We look for the biaxial strain in the (0001) plane that gives LaLuAl2O6 (R32) a density of 7.12 g/cm³, within 0.02 g/cm³. Each run is a PBE calculation in VASP. Runs were possible at a fixed set of settings only. These were 0, +1, +2 and +3 %.

We start at 0 %. The result is 7.23 g/cm³.

The search tries +1 % next and gets 7.12 g/cm³. The reason for this choice is simple. The value was too high, and stretching a crystal usually lowers its density. That is within the tolerance, and the search ends.